Goal: a Fermi velocity of 3.622 ×10⁵ m/s (tolerance 0.020 ×10⁵ m/s) for TiRh (P4/mmm), by adjusting the biaxial strain in the (001) plane. Method: r2SCAN+rVV10 in VASP. In this setup, runs are possible only at -2, -1, 0, +1 and +2 %.

At -2 %, the first result was 3.985 ×10⁵ m/s. Because the first result was too high at the extreme setting, only one side of the range is left to search. I took 0 % next and obtained 3.731 ×10⁵ m/s. From a straight line through the last two runs I expected the target near +0.9 %. The run at +1 %, the nearest setting, gave 3.624 ×10⁵ m/s. The result lies within the tolerance of the target, so no further runs are needed.